Determination of the biaxial strain in the (0001) plane that gives SiO2 (P3_221) a prescribed band gap

For SiO2 (P3_221), the biaxial strain in the (0001) plane is sought at which the band gap equals 6.24 eV, within 0.01 eV. Calculations with PBE, carried out in CP2K, provide the answer. Structural relaxation preceded these calculations and was carried out with PBEsol. It should be understood that results can be obtained solely at 0, +1.2, +2.4 and +3.6 %.

The search begins at 0 %, where the value obtained is 6.33 eV. A value that is too high at the extreme setting used first confines the search to one side. Accordingly, the next run is made at +1.2 % and gives 6.29 eV. On a linear estimate from the preceding two runs, the target should be met near +2.7 %. The next run is at +2.4 %, the nearest setting available, and gives 6.24 eV. The run at +2.4 %, giving 6.24 eV, satisfies the target of 6.24 eV. In all, three runs were made.